Search among crystals that contain lead for a target minimum direct gap

Which of 12 crystals that contain lead has a minimum direct gap of 2.159 eV, within 0.070 eV? Candidates are run in turn with optB88-vdW in VASP. Structures used here come from an earlier relaxation with PBEsol. Values of mean atomic mass, available for all candidates, are given in the following table.

```
candidate            mean atomic mass (u)
MgPbSeS (R3m)                          86
Cd5PbSe3S3 (Cm)                        92
SrZrSnPbO6 (P4/mmm)                    60
CsKPb2I6 (P4/mmm)                     135
KTlPb2I6 (P4/mmm)                     142
SrTiSnPbO6 (P4/mmm)                    56
Zr2SnPbO6 (P4/mmm)                     60
CaTi2PbO6 (Pmm2)                       44
Lu2Pb2O7 (C2/m)                        80
CaSnPbCl6 (P312)                       64
Hf2SnPbO6 (P4/mmm)                     78
BaZr2PbO6 (P4/mmm)                     62
```

Earlier results for crystals that contain lead show that those with a higher mean atomic mass mostly have a smaller minimum direct gap. This guides the choice of candidates.

First candidate: Cd5PbSe3S3. Calculated minimum direct gap: 1.165 eV.

Too low. Moving to a lower mean atomic mass, SrTiSnPbO6 (56 u) is calculated and yields 2.385 eV.

This is too high, so a crystal with a higher mean atomic mass is next: CaSnPbCl6, with 64 u. It gives 2.897 eV.

The value for CaSnPbCl6 went the wrong way, which shows that mean atomic mass is not all that counts. The search proceeds. Since the result is above target, MgPbSeS is chosen for its higher mean atomic mass of 86 u. It gives 1.212 eV.

A straight line through the two latest points meets the target near a mean atomic mass of 74 u, so Hf2SnPbO6 (78 u) is chosen. Result: 2.162 eV.

The search ends with Hf2SnPbO6, which gives 2.162 eV. Five runs were needed.